The strain along [001] under uniaxial stress at which SiGeO4 (Cmmm) reaches a given electronic permittivity

Task: find the strain along [001] under uniaxial stress at which SiGeO4 (Cmmm) has an electronic permittivity of 4.01, within 0.01. The runs use PBE in VASP 6.6.1. The available settings are -1.5, 0, +1.5 and +3 %, and no others.

We begin at 0 % and get 3.94. Too low. One point cannot show the direction. We try -1.5 % and get 3.90. Draw a straight line through the last two results. It meets the target near +2.6 %. So the next run is at +3 %, which gives 4.05. From the last two runs, a straight line puts the target at about +1.8 %. The nearest setting is +1.5 %. There we get 3.99. The search ends without a match. 4.01 falls between the results of the neighbouring settings +1.5 % and +3 %, but neither is within the tolerance. The closest is +1.5 %, at 3.99. Interpolating in a straight line gives about +2.0 %.

All runs described above are listed here in order.

```
strain (%)	electronic relative permittivity
0	3.94
-1.5	3.90
3	4.05
1.5	3.99
```